Which of 14 crystals of space group P6_3/mmc has a maximum zone-centre phonon frequency without LO shift of 709 cm⁻¹, to within 20 cm⁻¹? Calculations with rev-vdW-DF2 in CP2K, one candidate at a time, answer this.

We already have the mean atomic mass for all the candidates. It is given in the table below.

```
candidate  mean atomic mass (u)
TiSn                         83
AlC                          19
WTe2                        146
BaO                          77
MoSe2                        85
BN                           12
GaC                          41
TaS2                         82
Ge                           73
KLiTe                        58
GaN                          42
Ag                          108
TaSe2                       113
NbC                          52
```

For crystals of space group P6_3/mmc, previous results suggest that the maximum zone-centre phonon frequency without LO shift is usually lower when the mean atomic mass is higher. This steers the search. For MoSe2, the first candidate, the calculated maximum zone-centre phonon frequency without LO shift is 344 cm⁻¹. This is below the target, so we move to a crystal with a lower mean atomic mass, namely GaN (42 u), which gives 717 cm⁻¹. The result meets the target of 709 cm⁻¹, so this is the crystal we wanted.